Which of 11 crystals of three elements has a band gap of 1.7 eV, within 0.1 eV? We compute the band gap one candidate at a time with HSE06@PBE in GPAW 26.7.0. Prior to these runs, each structure was relaxed with PBEsol.

The mean atomic mass is already known for all candidates:

\begin{tabular}{lrr}
\hline
candidate & structure & mean atomic mass (u) \\
\hline
Li4I3Cl & Pm-3m & 55 \\
Al2InN3 & I-4m2 & 35 \\
AgPF4 & Cmmm & 36 \\
Mg3PH3 & Pm-3m & 15 \\
MgZnTe2 & R3m & 86 \\
Y3Sn6N11 & P4bm & 57 \\
Ta3SbO10 & Pmm2 & 59 \\
MgZn4O5 & Cm & 37 \\
Ga3As2P & Pmn2\_1 & 65 \\
KClO4 & Pnma & 23 \\
Zn2CdO3 & P6\_3mc & 49 \\
\hline
\end{tabular}

For crystals of three elements, earlier results mostly pair a higher mean atomic mass with a smaller band gap, and this guides the search. We start with Ta3SbO10, which gives 2.9 eV. Above the target, hence Ga3As2P next, whose mean atomic mass of 65 u is higher. Result: 1.7 eV. This lies close enough to the target of 1.7 eV, which makes this crystal the answer.